At which strain along [110] under uniaxial stress does Ba2ZrSnO6 (P4/mmm) reach a minimum direct gap of 3.459 eV, within 0.020 eV? We determine this by PBEsol calculations with GPAW. No settings other than -2, -1, 0, +1 and +2 % can be used for a run.

The starting point is 0 %, with a result of 3.612 eV. Too high. To learn the direction, we make a second run at +1 %, which yields 3.539 eV.

A straight line through the two latest points gives about +2.1 %. We run the nearest available setting, +2 %, and get 3.470 eV. Since this value is within the tolerance, we stop here, after three runs.